# Finding the biaxial strain in the (001) plane that gives AlCu (C2/m) a desired volume per atom

The aim here is to find the biaxial strain in the (001) plane at which AlCu (C2/m) has a volume per atom of 14.07 Å³ to within 0.03 Å³. We address this with r2SCAN in VASP 6.6.1. Runs are available at 0, +1, +2 and +3 % and at no other settings.

Beginning at +3 %, we find 14.25 Å³. The value so far is too high. Since stretching a crystal usually gives it more volume, the next run moved to +1 %, which gave 13.85 Å³.

From a straight line through the last pair of results, the target should be reached near +2.1 %. The nearest setting available to us is +2 %, and it yields 14.05 Å³. This meets the target of 14.07 Å³ within the tolerance, which concludes the search.